**Setting the mean nearest-neighbour distance of B2SbAs (P-4m2) through the choice of biaxial strain in the (001) plane**

We want the biaxial strain in the (001) plane at which B2SbAs (P-4m2) has a mean nearest-neighbour distance of 2.150 Å, to within 0.002 Å. The runs use LDA in VASP. The available settings are -2, -1, 0, +1 and +2 %. There are no runs at any other setting.

First run, at 0 %: 2.128 Å.

The value so far is too low. Since stretching a crystal usually moves its atoms apart, the next setting to try is +2 %, on the side that this points to. It gives 2.150 Å.

That is within the tolerance, so the search stops here.